### Strain along [001] under uniaxial stress as a handle on the maximum zone-centre phonon frequency without LO shift of WO3 (ReO3 type)

For WO3 (ReO3 type), the task is to tune the strain along [001] under uniaxial stress until the maximum zone-centre phonon frequency without LO shift is 631 cm⁻¹ to within 9 cm⁻¹. The calculations were done with MACE-MPA-0 in MACE 0.3.16. Keep in mind that runs are only possible at -2, -1, 0, +1 and +2 %, so the answer has to be one of those settings.

Starting at -1 %, the result is 615 cm⁻¹. Too low. With only one point it isn't clear which way to move, so I tried -2 % next and got 659 cm⁻¹. The target of 631 cm⁻¹ falls between the results for -2 % and -1 %, two neighbouring settings, yet neither one is close enough. -1 % comes nearest at 615 cm⁻¹. Interpolating linearly between them puts the target at roughly -1.4 %.